To find the thickness of a film with (010) faces that gives ZrTiN (Cmmm) a mean nearest-neighbour distance of 2.1493 Å within 0.0010 Å, I ran a series of PBE calculations with VASP 6.6.1. Only a fixed set of settings could be run, namely 3.8, 7.7, 11.5 and 15.4 Å.

My first calculation was made at 7.7 Å and gave 2.1389 Å. The value was too low. Since one run alone does not indicate the direction, a second run followed at 3.8 Å, giving 2.1152 Å. The last step went the wrong way, so I moved to 15.4 Å, on the other side, which gave 2.1492 Å. The target is met at 15.4 Å, with 2.1492 Å.